## InSb (zinc blende): the biaxial strain in the (110) plane required for a given density

Calculations with PBEsol in GPAW 26.7.0 were used to find the biaxial strain in the (110) plane at which InSb (zinc blende) has a density of 5.612 g/cm³, within 0.010 g/cm³. Calculations are restricted to the settings -1.6, -0.8, 0, +0.8 and +1.6 %, and no others can be run.

A first run was made at 0 % and gave 5.732 g/cm³. Because the result so far was too high and stretching a crystal usually lowers its density, +0.8 % was chosen next. It gave 5.675 g/cm³. The last two runs, joined by a straight line, reach the target at about +1.68 %. The run at +1.6 %, the nearest available setting, gave 5.615 g/cm³. The target of 5.612 g/cm³ is met within the tolerance, so no further runs were needed.

Below, each of the runs is listed in the order in which it was done.

```
strain (%)  density (g/cm³)
0                     5.732
0.8                   5.675
1.6                   5.615
```